Which of the 11 crystals of space group P-3m1 reaches a transverse speed of sound of 3.932 km/s, within 0.100 km/s, follows from calculations with PBEsol in Quantum ESPRESSO 7.5, run for one candidate at a time. The table below lists the mean nearest-neighbour distance for each candidate, taken from earlier calculations.

| candidate | mean nearest-neighbour distance (Å) |
|---|---|
| Sc2GaN3 | 2.183 |
| SrMg2Sb2 | 2.956 |
| ScIn2N3 | 2.280 |
| KAu3Se2 | 2.642 |
| Y3MgTl2 | 3.151 |
| HfNbC2 | 2.295 |
| AlGa2N3 | 2.073 |
| RhRu | 2.611 |
| Y3InAg2 | 3.075 |
| VMoC2 | 2.123 |
| CaCd2Sb2 | 2.929 |

Earlier results for crystals of space group P-3m1 show that those with a larger mean nearest-neighbour distance mostly have a lower transverse speed of sound. This guides the choice of candidates. A calculation for AlGa2N3, the first candidate, gives a transverse speed of sound of 5.161 km/s. Since the value lies above the target, the search picks ScIn2N3, whose mean nearest-neighbour distance of 2.280 Å is larger. It gives 3.888 km/s. The crystal therefore fits the target, which ends the search.